A search of crystals with the half-Heusler structure that contain phosphorus for a given minimum optical phonon frequency

Which of 14 crystals with the half-Heusler structure that contain phosphorus has a minimum optical phonon frequency of 172 cm⁻¹, within 5 cm⁻¹? To find out, the minimum optical phonon frequency was calculated for one candidate after another with PBEsol in VASP.

For each of the candidates, the bulk modulus is known from previous calculations. These values are given below.

```
candidate  bulk modulus (GPa)
ScNiP                  142.54
LiMgP                   56.22
NbFeP                  229.77
NbRuP                  218.36
VFeP                   235.23
VNiP                   179.86
NaZnP                   55.24
LiCdP                   60.33
ScPdP                  131.02
HfRhP                  182.24
MnPtP                  154.49
TaRuP                  225.94
ZrCoP                  183.55
NaSrP                   34.91
```

The choice of candidates was guided by earlier results for crystals with the half-Heusler structure that contain phosphorus, in which a higher bulk modulus is mostly accompanied by a higher minimum optical phonon frequency.

The calculation for NbFeP, the first candidate, gives 297 cm⁻¹. Since the result is too high, I moved to NaSrP, whose bulk modulus is lower at 34.91 GPa, and this gives 165 cm⁻¹. A linear estimate based on the last two results suggests a bulk modulus of about 45.24 GPa. Of the remaining crystals, NaZnP (55.24 GPa) lies nearest to this, and its result is 174 cm⁻¹. With 174 cm⁻¹, NaZnP is close enough to 172 cm⁻¹, and the search finished after three runs.